## Finding the biaxial strain in the (0001) plane that gives PdTe2 (CdI2 type) the in-plane stress we want

The question here is simple: which biaxial strain in the (0001) plane gives PdTe2 (CdI2 type) an in-plane stress of -1.52 GPa, to within 0.30 GPa? We answer it step by step with PBEsol calculations in the unnamed code. Each calculation has to use one of the settings listed here: -2.4, -1.2, +1.2 and +2.4 %.

A first run at -2.4 % returns -3.00 GPa. At the moment the value is too low. It helps to recall that more stretching needs more tensile stress. Following this, we choose -1.2 %, and the result is -1.49 GPa. That falls within the tolerance, and the search is complete. For the record, interpolation between the runs puts exactly -1.52 GPa at about -1.22 %.